This search aims to find which of 11 crystals of three elements reaches a Fermi velocity of 4.780 ×10⁵ m/s, to within 0.300 ×10⁵ m/s. The calculations use PBEsol in Quantum ESPRESSO, one crystal after another.

What earlier calculations tell us about the volume per atom of the candidates is summarised in this table.

```
candidate          volume per atom (Å³)
VGaPt2 (Heusler)                 14.568
MnCoNi2 (P2/m)                   10.669
Hg2PCl (R3m)                     27.848
SiGe2Sn (Pmm2)                   24.841
Tl2BiSb (P4/mmm)                 29.044
GaSbP2 (P-4m2)                   24.193
Al2CuRh (Heusler)                13.069
AlCo2Ag (Heusler)                12.514
Li2AgSn (F-43m)                  16.904
CoCuPt2 (P-6m2)                  13.229
GaAuRe2 (P4/mmm)                 14.729
```

The choice is guided by a trend seen in earlier results for crystals of three elements: those with a larger volume per atom mostly have a higher Fermi velocity as well.

To start with, SiGe2Sn is calculated and gives 10.355 ×10⁵ m/s. Being too high, the result points towards a smaller volume per atom, so AlCo2Ag is tried next. Its volume per atom is 12.514 Å³, and it yields 2.126 ×10⁵ m/s. Drawing a straight line through the two latest results suggests a volume per atom of roughly 16.490 Å³. The nearest remaining candidate is Li2AgSn, at 16.904 Å³, which yields 10.279 ×10⁵ m/s. A straight line through the last two results puts the target at a volume per atom of about 13.943 Å³. Of the crystals left, VGaPt2 comes closest with 14.568 Å³, and it gives 2.602 ×10⁵ m/s. A linear estimate places the target at a volume per atom of around 15.231 Å³, so the next candidate is GaAuRe2, whose volume per atom is 14.729 Å³. It gives 4.753 ×10⁵ m/s. The search ends with GaAuRe2, which gives 4.753 ×10⁵ m/s, close enough to 4.780 ×10⁵ m/s, after five runs in all.